We want to find, among 11 crystals of two elements, one with a density of 3.04 g/cm³, give or take 0.40 g/cm³. Candidates are calculated one after another with HSE06 in the unnamed plane-wave code.

We already have the mean atomic mass for all the candidates. It is given in the table below.

| candidate | structure | mean atomic mass (u) |
|---|---|---|
| Cu3Au | P6_3/mmc | 96.90 |
| BP | zinc blende | 20.89 |
| InAg2 | Cmcm | 110.19 |
| TiSi2 | Cmcm | 34.68 |
| TiPd7 | I4/mmm | 99.10 |
| ZnP2 | Pna2_1 | 42.44 |
| Fe3As | Pm-3n | 60.61 |
| V3Mo2 | R-3m | 68.95 |
| Cu2Sn3 | P-3m1 | 96.64 |
| IrMo3 | Pm-3n | 120.02 |
| TaO | rock salt | 98.47 |

Earlier results for crystals of two elements show that those with a higher mean atomic mass mostly have a higher density, which guides the choice.

For TaO, the first candidate, the calculated density is 14.90 g/cm³. Too high, then, so we look for a lower mean atomic mass and pick TiSi2 (34.68 u). The result is 4.11 g/cm³. The last two results, taken on a straight line, reach the target at a mean atomic mass of approximately 28.35 u. The candidate closest to this value is BP (20.89 u), for which the result is 3.00 g/cm³. The result meets the target of 3.04 g/cm³, so this is the crystal we wanted.